## Finding the pressure that gives SrLi4TeC (R3m) a desired density

The question addressed here is at which pressure the density of SrLi4TeC (R3m) reaches 3.60 g/cm³, within 0.04 g/cm³, and it is answered by PBE calculations in VASP. Calculations are available only at 0, 3, 6 and 9 GPa, so the answer can be given only in terms of these settings.

At 0 GPa, the initial run produces 3.33 g/cm³.

The value obtained so far is too low, and since pressure raises the density, the next run was placed at 3 GPa, which gave 3.61 g/cm³.

This falls within the tolerance around the target of 3.60 g/cm³, so the search closes after two runs.